Can one of 13 crystals that contain hydrogen reach a density of 6.5 g/cm³? A match within 0.2 g/cm³ counts. We test candidates one after another with MACE-MPA-0, run in MACE.

For each candidate, the table shows its known mean atomic mass.

<table>
<tr><th>candidate</th><th>structure</th><th>mean atomic mass (u)</th></tr>
<tr><td>Zr2VCoH6</td><td>Amm2</td><td>29.84</td></tr>
<tr><td>Li4HN</td><td>I4_1/a</td><td>7.13</td></tr>
<tr><td>KHF2</td><td>I4/mcm</td><td>19.53</td></tr>
<tr><td>V2H</td><td>I4_1/amd</td><td>34.30</td></tr>
<tr><td>TaNbH2O6</td><td>R-3</td><td>37.19</td></tr>
<tr><td>KErZnH6</td><td>P3m1</td><td>30.87</td></tr>
<tr><td>BaSrH4</td><td>P4/mmm</td><td>38.16</td></tr>
<tr><td>FeH2SeO5</td><td>C2/c</td><td>24.09</td></tr>
<tr><td>GaGePbH</td><td>P3m1</td><td>87.64</td></tr>
<tr><td>ZnAgP2HO7</td><td>P-1</td><td>29.02</td></tr>
<tr><td>Cu2H3ClO3</td><td>R-3m</td><td>23.73</td></tr>
<tr><td>Cs2KScH6</td><td>Fm-3m</td><td>35.59</td></tr>
<tr><td>KBH4</td><td>F-43m</td><td>8.99</td></tr>
</table>

Among crystals that contain hydrogen, a higher mean atomic mass mostly goes with a higher density, according to earlier results. The search uses this to pick the next candidate.

1. We start with KBH4. The result is 1.2 g/cm³.
2. To bring the value up, we need a higher mean atomic mass. TaNbH2O6 has 37.19 u and gives 6.6 g/cm³.

This crystal is the one that was sought, and the search stops.